We want the strain along [0001] under uniaxial stress at which AlAgO2 (R-3m) has a minimum direct gap of 4.129 eV. A deviation of up to 0.005 eV is acceptable. The calculations use HSE06@PBE in GPAW 26.7.0. The crystal structures were relaxed beforehand with PBEsol. The allowed settings are -3.6, -2.4, -1.2 and 0 %, and no others.

Step 1: run at 0 %. The value is 4.164 eV. The first setting lies at the end of the range. Its value is too high. So the search continues on the one side that is left, with -1.2 %. This gives 4.130 eV. The result agrees with the target 4.129 eV within the tolerance. We stop after two runs.